### Density of Ta2NbRu4W (P4mm) as a function of pressure

The aim here is to find the pressure at which Ta2NbRu4W (P4mm) has a density of 14.183 g/cm³, within 0.030 g/cm³. The density was calculated with PET-MAD-S 1.6 in UPET 0.3.1. Only the settings 0, 2, 4 and 8 GPa are accessible in these calculations.

Starting at 0 GPa, we obtain 13.912 g/cm³. At this point the value is too low. It is known that pressure raises the density. Following this, we chose 4 GPa, which gives 14.173 g/cm³. With this, the target of 14.183 g/cm³ is met within the tolerance, and the search is finished after two runs.